**Determination of the biaxial strain in the (001) plane at which W2MoSi6 (C222) attains a prescribed volume per atom**

The biaxial strain in the (001) plane at which the volume per atom of W2MoSi6 (C222) reaches 13.59 Å³, within 0.02 Å³, is determined from calculations with PBE in SIESTA. The settings accessible to the calculations are restricted to -1, -0.5, 0, +0.5 and +1 %.

A first run at 0 % gives 13.64 Å³. It is known that stretching a crystal usually gives it more volume. With the value so far too high, −1 % was therefore calculated next, giving 13.46 Å³.

Assuming a linear dependence between the last two points, the target would be reached at about −0.28 %. At −0.5 %, the nearest setting available, 13.55 Å³ is obtained. The search was ended without a match. Although 13.59 Å³ lies between the results of −0.5 % and 0 %, adjacent in the set of available settings, both deviate by more than the tolerance. The nearest value, 13.55 Å³, was obtained with −0.5 %, and interpolation places the target at about −0.28 %.